Finding the biaxial strain in the (0001) plane that gives NaInS2 (R-3m) a chosen mean nearest-neighbour distance

We want the biaxial strain in the (0001) plane that brings the mean nearest-neighbour distance of NaInS2 (R-3m) to 2.683 Å. A deviation of up to 0.002 Å is accepted. The runs use LDA, in GPAW. Only a fixed set of settings is allowed: 0, +1, +2 and +3 %.

A first calculation at +1 % gives 2.672 Å. So far the value is too low. Since stretching a crystal usually moves its atoms apart, the search moves to +2 %. The result is 2.683 Å. This is within the tolerance, so the search ends.